Selecting from crystals that contain sulfur by band gap

Which of 11 crystals that contain sulfur has a band gap of 1.519 eV, within 0.090 eV? We calculated the band gap with AM05 in Elk, one candidate at a time. All structures were first relaxed with PBEsol.

The mean atomic mass of each candidate is known and given in the table.

| candidate | structure | mean atomic mass (u) |
|---|---|---|
| CuS | rock salt | 48 |
| LaS | rock salt | 85 |
| HfSnSO | P3m1 | 86 |
| ZnS | R3m | 49 |
| ZnCd2SeS2 | P3m1 | 72 |
| Cd4Se3S | P-43m | 90 |
| HgS | P6_3mc | 116 |
| ZnCdSeS | P3m1 | 72 |
| MgS | wurtzite | 28 |
| BeCd3SeS3 | R3m | 65 |
| Be4TeS3 | P-43m | 32 |

We guided the choice by a trend seen in earlier results for crystals that contain sulfur. Those with a higher mean atomic mass mostly show a smaller band gap.

LaS was calculated first. It gives 0.000 eV.

To raise the result, we chose ZnS, whose mean atomic mass is lower (49 u). This gives 2.252 eV.

The linear estimate for the mean atomic mass is 61 u. Among those left, BeCd3SeS3 is closest, at 65 u. Its value is 1.571 eV.

The result is within the tolerance, so the search ends with this crystal after three runs.